A mean nearest-neighbour distance of 2.597 Å, within 0.001 Å, is targeted for BaSr2O3 (P-3m1) by varying the strain along [0001] under uniaxial stress. All runs were made in Quantum ESPRESSO with PBEsol. Only a fixed set of settings can be used for the runs, namely -3, -2, -1 and 0 %.

A first calculation was made at 0 %, giving 2.607 Å. The value so far is too high. Since stretching a crystal usually moves its atoms apart, the next run uses −1 %, which gives 2.603 Å.

The last step went the right way but not far enough, so −2 % is tried next. It gives 2.600 Å. The linear estimate based on the last two points is about −3.0 %. Since −3 % is the nearest setting that can be used, it was run next and yields 2.597 Å. The result is close enough to the target of 2.597 Å, and four runs were needed in total.